Target: a density of 7.44 g/cm³, within 0.10 g/cm³. Candidates: 10 crystals with the Heusler structure. Each is calculated with vdW-DF-cx in VASP 6.6.1, one at a time. The candidates and their known mean atomic mass are listed here.

| candidate | mean atomic mass (u) |
|---|---|
| Lu2MgGa | 111 |
| CrCo2Si | 49 |
| Lu2MgAl | 100 |
| ScZn2Au | 93 |
| AlGaNi2 | 54 |
| InNi2Sn | 88 |
| Lu2MgIn | 122 |
| Zn2AgAu | 109 |
| MnCo2Si | 50 |
| Lu2MgTa | 139 |

In earlier results for crystals with the Heusler structure, mean atomic mass and density mostly rise together. We pick candidates with this in mind.

1. Lu2MgIn is calculated first. The density is 8.45 g/cm³.
2. This is too high. A crystal with a lower mean atomic mass is next: Lu2MgAl, with 100 u. It gives 7.39 g/cm³.

This meets the target of 7.44 g/cm³. The search ends here.